### A search over biaxial strain in the (001) plane for a given mean nearest-neighbour distance in CoNi3Si8 (Cmmm)

The question is at which biaxial strain in the (001) plane the mean nearest-neighbour distance of CoNi3Si8 (Cmmm) reaches 2.316 Å, to within 0.001 Å. We answer it by calculation with WC in SIESTA 5.4.2. The calculations are limited to a fixed set of settings, namely -0.5, 0, +0.5 and +1 %, and no values in between are available.

We begin at 0 % and obtain 2.310 Å. The value so far is too low. Since stretching a crystal usually moves its atoms apart, the next setting should lie on the side this indicates, and so we take +0.5 %, which gives 2.317 Å. That lies within the tolerance of the target, so the search ends here. An interpolation between the runs places exactly 2.316 Å at roughly +0.429 %.